Which of 14 crystals of four elements has a formation energy of −1.6063 eV/atom, within 0.0800 eV/atom? To answer this, the formation energy is calculated for one candidate at a time with LDA in SIESTA.

Values of the mean nearest-neighbour distance for all candidates, obtained in earlier calculations, are collected in the table below.

<table>
<tr><th>candidate</th><th>structure</th><th>mean nearest-neighbour distance (Å)</th></tr>
<tr><td>Sc4AlInN6</td><td>Pm</td><td>2.1707</td></tr>
<tr><td>Ge2BiSb3Te8</td><td>Cm</td><td>2.9750</td></tr>
<tr><td>Zn4SiGeO8</td><td>I-4</td><td>1.7726</td></tr>
<tr><td>ReSnSe2S2</td><td>P3m1</td><td>2.5345</td></tr>
<tr><td>Ti2BrN2Cl</td><td>R3m</td><td>2.2045</td></tr>
<tr><td>Y3Sc2In3N8</td><td>Cm</td><td>2.2920</td></tr>
<tr><td>AlGaPbO4</td><td>Cc</td><td>1.8511</td></tr>
<tr><td>TaAlCoCu</td><td>Pmm2</td><td>2.4102</td></tr>
<tr><td>Al4CoNiRu2</td><td>R-3m</td><td>2.4851</td></tr>
<tr><td>Al5In2Sb2As5</td><td>R3m</td><td>2.5186</td></tr>
<tr><td>NbVTeS3</td><td>P3m1</td><td>2.4475</td></tr>
<tr><td>Cs3Rb3Au2Ge8</td><td>Pmm2</td><td>2.8845</td></tr>
<tr><td>Ge4SnTe4Se</td><td>P4mm</td><td>2.8416</td></tr>
<tr><td>Al6Ga2Te3Se5</td><td>Pm</td><td>2.4995</td></tr>
</table>

Earlier results for crystals of four elements show that those with a larger mean nearest-neighbour distance mostly have a higher formation energy. This trend, which holds for crystals of four elements, guides the choice of candidates.

1. The first calculation, for Ge2BiSb3Te8, yields −0.0270 eV/atom.
2. This is too high, so the next candidate has a smaller mean nearest-neighbour distance: Y3Sc2In3N8, with 2.2920 Å. It gives −1.5622 eV/atom.

The crystal sought has therefore been found, after two runs.